# Screening crystals that contain indium for a target band gap

Which of 14 crystals that contain indium has a band gap of 1.82 eV, within 0.05 eV? We calculate the band gap one candidate at a time with revPBE+D3(BJ) in VASP 6.6.1. From earlier calculations, the candidates have the following formation energies:

| candidate | structure | formation energy (eV/atom) |
|---|---|---|
| AlInBiP | Pmm2 | 0.0328 |
| Al2Ga3InN6 | P3m1 | −0.6770 |
| In3Sb2As | Imm2 | −0.0235 |
| MgInAgSn | F-43m | 0.0066 |
| Al2Ga3InAs6 | P3m1 | −0.2611 |
| AlInAsP | Pmm2 | −0.2663 |
| Al2Ga3InP6 | P3m1 | −0.3614 |
| In2BSb3 | P-3m1 | 0.3152 |
| In2Ag3BiO6 | C2/m | −0.9052 |
| In2AuSb3 | P-3m1 | −0.0084 |
| AlGa2InS6 | R3 | −0.8286 |
| GaInS3 | R-3 | −0.7063 |
| In2SbAs | R3m | −0.0344 |
| AlInSbP | Pmm2 | −0.0945 |

Earlier results for crystals that contain indium show that a higher formation energy mostly goes with a smaller band gap, which guides the choice.

In3Sb2As is tried first, with a band gap of 0.00 eV. This is too low, so a crystal with a lower formation energy follows: In2Ag3BiO6 (−0.9052 eV/atom), giving 1.81 eV. This is the crystal sought, found after two runs.